The aim is a volume per atom of 28.327 Å³ (tolerance 0.008 Å³) for InSe (P-6m2), to be reached by varying the strain along [11-20] under uniaxial stress. Calculations use LDA in CP2K. Only the settings 0, +0.5, +1 and +1.5 % are admissible for the calculations.

Starting from 0 %, the calculation gives 28.215 Å³. The value obtained so far is too low. It is known that stretching a crystal usually gives it more volume, so the search moves to +0.5 % and obtains 28.272 Å³.

Linear estimation from the two latest runs gives about +0.98 %. The nearest available setting is +1 %, which returns 28.326 Å³. This lies within the tolerance, and the search ends after three runs.

For reference, each run is listed below in order of execution.

```
strain (%)  volume per atom (Å³)
0                         28.215
0.5                       28.272
1                         28.326
```